**Search among crystals of four elements for a target band gap**

Target: a band gap of 2.1 eV, within 0.1 eV. Candidates: 10 crystals of four elements. Method: PBE in GPAW, one candidate per run. Structures were taken from a prior relaxation with PBEsol.

The following table lists the candidates with their mean atomic masses, which are known beforehand.

```
candidate,structure,mean atomic mass (u)
Na6InAuS4,R-3,48.16
Ba3HfAl2O8,Cm,55.17
AlGaInP3,Cm,50.74
ScZn2Te3F,P-6m2,82.50
Y2AlSi2Sn,C2/m,63.28
NaY2CuS4,Cmcm,49.07
CaCu2SiTe4,I-42m,88.21
CoCu2AuSn4,P2/m,107.23
TaAlGe2O6,Fm-3m,44.92
LaYAl2O6,Imm2,37.78
```

The selection uses a trend from earlier results for crystals of four elements: where the mean atomic mass is higher, the band gap is mostly smaller.

1. The search starts with NaY2CuS4, which gives 0.9 eV.
2. Too low. Moving to a lower mean atomic mass, the next run is TaAlGe2O6 (mean atomic mass 44.92 u), with a result of 2.1 eV.

This meets the target of 2.1 eV, so the search ends with this crystal after two runs.